**Crystals that contain antimony selected by their volume per atom**

We ask which of 9 crystals that contain antimony has a volume per atom of 31.4 Å³, within 0.8 Å³. The volume per atom is calculated with rev-vdW-DF2 in VASP, one candidate at a time.

For every candidate, the mean atomic mass is known in advance and is given in the following table.

<table>
<tr><th>candidate</th><th>structure</th><th>mean atomic mass (u)</th></tr>
<tr><td>ScAlSb2O6</td><td>Pmm2</td><td>41.1</td></tr>
<tr><td>Ge2Sb2Se2S3</td><td>P3m1</td><td>71.4</td></tr>
<tr><td>Bi2Sb6SeS11</td><td>Pm</td><td>79.0</td></tr>
<tr><td>GeSnSb4Te2S6</td><td>Cm</td><td>80.4</td></tr>
<tr><td>CdBi2Sb2Te7</td><td>P3m1</td><td>138.9</td></tr>
<tr><td>Na2La2SbCl5</td><td>I4/mmm</td><td>62.3</td></tr>
<tr><td>Sn2SbAsTe5</td><td>P3m1</td><td>119.1</td></tr>
<tr><td>GeSb4Te4</td><td>P-3m1</td><td>118.9</td></tr>
<tr><td>Al2B4Sb3N3</td><td>P3m1</td><td>42.0</td></tr>
</table>

Within crystals that contain antimony, earlier results link a higher mean atomic mass to a larger volume per atom in most cases, which offers a guide for the search.

We begin with CdBi2Sb2Te7, for which the calculation gives 32.7 Å³. As the value is too high, the next candidate should have a lower mean atomic mass. For GeSb4Te4, with 118.9 u, the calculation gives 31.1 Å³. The search thus ends with this crystal, which matches the target of 31.4 Å³ within the tolerance. In total it took two runs.